Strain along [100] under uniaxial stress and the volume per atom of Al2GaIn3Sb6 (Cm)

Calculations with PBEsol, performed in VASP, are used to determine the strain along [100] under uniaxial stress at which Al2GaIn3Sb6 (Cm) attains a volume per atom of 31.401 Å³, within 0.040 Å³. Results may be obtained at -2.4, -1.2, 0, +1.2 and +2.4 %, but not at intermediate or other settings.

The search begins at 0 %, where the result is 31.778 Å³. At this stage the result was too high. It is known that stretching a crystal usually gives it more volume. Accordingly, the search moved to -2.4 %, where the calculated value was 31.401 Å³. This result lies within the tolerance, and the search ended.